### The strain along [010] under uniaxial stress that brings NbW (Cmmm) to a chosen minimum optical phonon frequency

At what strain along [010] under uniaxial stress does the minimum optical phonon frequency of NbW (Cmmm) reach 167.12 cm⁻¹, within 0.50 cm⁻¹? Calculations with optB88-vdW in CP2K answer the question. Runs were possible at a fixed set of values, namely -1.5, -0.75, 0, +0.75 and +1.5 %.

The first run, at +0.75 %, gives 164.29 cm⁻¹.

This falls short of the target. With only one run, the right direction is unknown. A second run at 0 % gives 161.86 cm⁻¹.

The last two runs define a straight line. It hits the target at roughly +1.62 %. At +1.5 %, the nearest setting, the value is 166.78 cm⁻¹.

It lies within the tolerance of the target. No further run is needed.